Target: a strain normal to the plane of −0.5 % for NaMnBi (P4/nmm), within 0.1 %. The setting to vary is the biaxial strain in the (110) plane. All runs use r2SCAN in VASP. The search is limited to -1.5, -0.75, +0.75 and +1.5 %. Runs cannot be made at any other setting.

The search starts at −1.5 %. The result is 1.2 %.

The value so far is too high. It is known that a crystal that is stretched in a plane usually gets thinner across it. The next setting is therefore −0.75 %. It gives 0.6 %.

A straight line through the last two runs reaches the target at about +0.63 %. The nearest available setting is +0.75 %. It gives −0.5 %.

This lies within the tolerance. The search took three runs.